At which biaxial strain in the (001) plane does the density of Na2Mg2CS (P4mm) reach 2.18 g/cm³, within 0.01 g/cm³? We answered this with calculations using PBEsol in GPAW 26.7.0. The available runs are restricted to -1.5, -0.75, 0, +0.75 and +1.5 %, and intermediate settings were not computed.

The search began at +1.5 %, where the value is 2.10 g/cm³. The value so far is too low, and since stretching a crystal usually lowers its density, the next run moved to +0.75 %, which gave 2.12 g/cm³. From a straight line through the two latest points, the target should lie at about −1.50 %. The closest setting, −1.5 %, gives 2.18 g/cm³. This lies within the tolerance around the target of 2.18 g/cm³, so the search ends after three runs.